# Tuning of the density of Ba2TeS (R-3m) by biaxial strain in the (0001) plane

At which biaxial strain in the (0001) plane does the density of Ba2TeS (R-3m) come to 4.72 g/cm³, within 0.01 g/cm³? This is answered by r2SCAN calculations carried out in GPAW. Only -1.5, -0.75, 0, +0.75 and +1.5 % are supported as settings for new runs.

Starting at +0.75 %, the result is 4.65 g/cm³. It is known that stretching a crystal usually lowers its density. With the current value too low, −0.75 % was therefore chosen next, and 4.73 g/cm³ was obtained. Since the target is reached within the tolerance, the search is complete. Interpolation between the runs places exactly 4.72 g/cm³ at about −0.562 %.